### Candidate search for a specified formation energy among crystals that contain carbon

Calculations with vdW-DF-cx in SIESTA 5.4.2 were run on one candidate at a time to find which of 9 crystals that contain carbon had a formation energy of 0.45 eV/atom, within 0.04 eV/atom.

Earlier calculations had already given volume per atom for every candidate. These values are listed below.

```
candidate	volume per atom (Å³)
Li4SiPCN3 (Amm2)	16.94
Zr3Al2W3C4 (P3m1)	13.66
Sc2H2C (I-4m2)	16.85
Si3Ge2C (I-4m2)	17.52
Zr4CN3 (C2/m)	12.19
Zr2Mo3Sn2C3 (P3m1)	17.95
Y2H2C (I-4m2)	21.23
Si3SnPbC3 (R3m)	15.30
GeSn4C3 (P3m1)	19.32
```

Candidates were picked using a trend seen in earlier results for crystals that contain carbon, where those with a larger volume per atom mostly showed a higher formation energy.

The first calculation, for Li4SiPCN3, gave -0.37 eV/atom. The value was too low. The search moved to a larger volume per atom with GeSn4C3 (19.32 Å³), which gave 0.80 eV/atom. The last two results, joined by a straight line, suggested a volume per atom of about 18.61 Å³. The next run was therefore for Zr2Mo3Sn2C3, at 17.95 Å³, and gave 0.48 eV/atom. This crystal met the tolerance, and the search ended with it. In total, three runs were made.